We look for the biaxial strain in the (0001) plane at which SiC (P3m1) has a density of 3.119 g/cm³. A deviation of up to 0.010 g/cm³ is accepted. Each run is a PBEsol calculation with the unnamed plane-wave code. Runs can be done at 0, +1.2, +2.4 and +3.6 % and nowhere else. Any answer has to come from one of these settings.

The search begins at 0 %, with a result of 3.221 g/cm³. The search stands at a value that is too high. It is known that stretching a crystal usually lowers its density. Following that, the next setting is +2.4 %. It gives 3.087 g/cm³. The target lies between the results at 0 % and +2.4 %. So the next run is at +1.2 %, between them. It gives 3.153 g/cm³. No setting reaches the target of 3.119 g/cm³. The results for +1.2 % and +2.4 % lie on either side of it. Neither is within the tolerance. The closest is +2.4 %, with 3.087 g/cm³. A straight line between the two results reaches the target at about +1.8 %.